At what pressure does CoNi2WO6 (R3) reach a volume per atom of 10.43 Å³, to within 0.02 Å³? Calculations with PET-OMat-S in UPET answer this. Only the settings 0, 2, 4, 6 and 8 GPa are available for runs.

The search begins with a run at 0 GPa, giving 10.80 Å³.

The value so far is too high. Since pressure lowers the volume per atom, the next run moves to 4 GPa, which gives 10.54 Å³.

A linear estimate from the last two runs gives about 5.7 GPa. The nearest setting we can use is 6 GPa, and it yields 10.43 Å³.

The run at 6 GPa gives 10.43 Å³, which meets the target, so the search ends here after three runs.